**CrP (Pnma): setting the volume per atom by biaxial strain in the (001) plane**

The goal is the biaxial strain in the (001) plane at which CrP (Pnma) has a volume per atom of 11.61 Å³, to within 0.02 Å³. Runs use PBEsol in VASP. Only the settings -0.75, 0, +0.75 and +1.5 % are available for runs.

The search begins at +0.75 %, with a result of 11.85 Å³.

The value so far is too high. Since stretching a crystal usually gives it more volume, the next setting is -0.75 %, which gives 11.61 Å³.

With this result inside the tolerance, the search is complete.